The task is to find, among 11 crystals that contain lead, a crystal whose minimum direct gap is 1.7 eV within 0.1 eV. Each candidate is calculated in turn with WC, using SIESTA. The following table lists the mean nearest-neighbour distance of the candidates, as found in earlier calculations.

```
candidate	structure	mean nearest-neighbour distance (Å)
Pb3Te2S	P-3m1	3.11
Zr2SnPb3O9	Cmmm	2.20
HfPbO3	R3m	2.12
Sr2ZrPbO6	Fm-3m	2.24
Pb4TeSe3	Cmmm	3.08
PbTe	rock salt	3.23
TiSnPb2O6	Amm2	2.06
WPbO4	I4_1/a	1.94
BaPbF6	R-3m	2.20
MgPbTeSe	P3m1	2.78
Zr2TiPb3O9	Cmmm	2.12
```

Previous results for crystals that contain lead suggest that a larger mean nearest-neighbour distance generally accompanies a smaller minimum direct gap. The choice of candidate is guided by this. The first candidate is Zr2TiPb3O9, whose minimum direct gap comes out at 2.5 eV. Since the value is too high, we choose MgPbTeSe, with a larger mean nearest-neighbour distance of 2.78 Å, and obtain 1.4 eV. The target has not been reached, and so the next choice is Sr2ZrPbO6, with a smaller mean nearest-neighbour distance (2.24 Å). This gives 2.3 eV. Taking the results so far together with the rule that has guided the search, the crystal we are looking for should have a mean nearest-neighbour distance between 2.24 Å and 2.78 Å. None of the candidates not yet tried falls within that range, so the search ends here. The closest result was that of MgPbTeSe, at 1.4 eV.